For GaN (zinc blende), we look for the strain along [111] under uniaxial stress that brings the density to 5.990 g/cm³, to within 0.005 g/cm³, using MACE-MPA-0+D3(BJ) calculations in MACE. Runs can be done only at 0, +0.75, +1.5 and +2.25 %, and at no other settings.

At 0 %, the first result is 6.093 g/cm³.

The value so far is too high. Since stretching a crystal usually lowers its density, the next run uses +1.5 %, which gives 6.026 g/cm³.

A linear estimate from the last two runs points to about +2.31 %. The closest setting we can use is +2.25 %, and it gives 5.993 g/cm³.

That falls within tolerance, which finishes the search in three runs.